## Determination of the strain along [1-100] under uniaxial stress that sets the density of ZrRuMo4N6 (P3m1)

Target: a density of 8.873 g/cm³ for ZrRuMo4N6 (P3m1), within 0.008 g/cm³. Variable: strain along [1-100] under uniaxial stress. Method: PBE in Quantum ESPRESSO 7.5. For this search, runs are limited to -2, -1, 0, +1 and +2 %.

Run 1 is made at 0 %. Result: 8.788 g/cm³. The current value is too low. Since stretching a crystal usually lowers its density, the next run moves to −2 %, which gives 8.870 g/cm³. That lies within the tolerance, so no further run is needed. Total: two runs.